The aim is to find, by calculation with PBEsol in GPAW, the strain along [111] under uniaxial stress for which the minimum optical phonon frequency of BN (zinc blende) equals 1008.4 cm⁻¹ within 5.0 cm⁻¹. Calculations are available at -3, -1.5, +1.5 and +3 % and at no other settings.

At −1.5 %, the starting point, the result is 1053.5 cm⁻¹.

The value exceeds the target, but one run alone does not reveal which way the setting should change. A second run at +1.5 % gives 1005.2 cm⁻¹. The target of 1008.4 cm⁻¹ is thereby met within the tolerance, after two runs in all.